For WSiC2 (P3m1), the biaxial strain in the (10-10) plane is sought at which the density comes to 8.11 g/cm³, within 0.03 g/cm³. Each run is a calculation with PBE in VASP. The set of settings at which calculations were possible is limited to -2.4, -1.2, 0, +1.2 and +2.4 %.

A first run is made at +1.2 %, giving 8.23 g/cm³. The value obtained so far is too high. Since stretching a crystal usually lowers its density, the next run uses +2.4 %, which gives 8.10 g/cm³. This value meets the target of 8.11 g/cm³ within the tolerance, so no further runs are required.